The aim is to locate the share of Al replaced by Zn for which NbAl6W (P4/mmm) has a lattice parameter a of 3.797 Å, accurate to 0.001 Å, and unnamed-code calculations at the PBEsol level serve this purpose. Only the settings 0, 2.08, 4.17 and 8.33 % are accessible to the calculations, which restricts the comparison to these points.

The first run, at 0 %, gives 3.814 Å. A value that is too high at the very end of the range leaves only the settings on one side to be tried, and the search accordingly moved to 4.17 %, where the result was 3.806 Å.

A straight line through the last two runs reaches the target at about 8.9 %, and the nearest available setting, 8.33 %, gives 3.797 Å. As this result falls within the tolerance around the target of 3.797 Å, the search stopped at this point.